This entry tracks a search for the pressure that brings the density of NaBH4O4 (P2_1/c) to 2.033 g/cm³, within 0.006 g/cm³, using PBE+D3(BJ) calculations in VASP. Calculations are available only at the following settings: 0, 0.5, 1 and 2 GPa.

Starting from 0 GPa, the first result is 1.975 g/cm³. The value so far is too low. Since pressure raises the density, the next setting to try is 1 GPa, which gives 2.036 g/cm³. That meets the target within the tolerance, which ends the search after two runs. To hit 2.033 g/cm³ exactly, interpolation between the runs suggests a setting of about 0.951 GPa.